My goal was a lattice parameter b of 4.277 Å for ZnInAsTe (R3m), within 0.004 Å, by adjusting the share of As replaced by P. I did the calculations in the unnamed plane-wave code at the HSE06 level. Any run I do has to be at one of 0, 33.3, 66.7 and 100 %, as no other settings are possible.

The first calculation was at 33.3 %. It came out at 4.303 Å.

That is too high, and from one run I couldn't tell which way to go, so I tried 66.7 % next. It gave 4.275 Å.

That falls within the tolerance, so I did not need further runs. It took two runs in all.

Interpolating between the runs, exactly 4.277 Å would be reached at about 64.3 %.